This entry records a search among 11 crystals of three elements for one with a band gap of 5.697 eV, within 0.200 eV. Candidates are calculated one after another with HSE06@PBE, using GPAW. Structural relaxation was carried out separately, with r2SCAN, before these values were calculated.

The candidates are listed below with their mean atomic mass, which is already known.

| candidate | mean atomic mass (u) |
|---|---|
| La2MgO4 (I4/mmm) | 52 |
| YBO3 (cubic perovskite) | 30 |
| HfSnO4 (P-42_1m) | 60 |
| Pb6SeS5 (C2/m) | 124 |
| SrBrCl (Cmmm) | 68 |
| Mg5ZnO6 (P2/m) | 24 |
| WSnO4 (Pnna) | 61 |
| MgCdO2 (R-3m) | 42 |
| CaTeO4 (Cmcm) | 39 |
| SrPbO3 (I4/mcm) | 69 |
| LiBiTe2 (I4_1/amd) | 118 |

Among crystals of three elements, a higher mean atomic mass has mostly gone with a smaller band gap in earlier results. The search uses this to pick the next candidate.

1. The first calculation, for Pb6SeS5, gives a band gap of 0.787 eV.
2. The result falls short of the target, so a crystal with a lower mean atomic mass is needed. MgCdO2, with 42 u, gives 2.842 eV.
3. The value is below the target. The next candidate has a lower mean atomic mass: Mg5ZnO6, at 24 u, which gives 5.590 eV.

The search is complete after three runs, as this is the crystal sought.